Using GPAW with PBE, we looked for the biaxial strain in the (0001) plane at which KSbN2O8 (R-3) attains a band gap of 2.493 eV, accepting results within 0.020 eV. Runs are available at -3, -1.5, 0, +1.5 and +3 % and at no other settings.

Our first calculation was done at 0 %. It yields 2.308 eV.

Since the result is too low and one run alone does not show the direction, a second run followed at -3 %. It yields 2.506 eV.

This is within the tolerance of the target value, so the search ends here after two runs.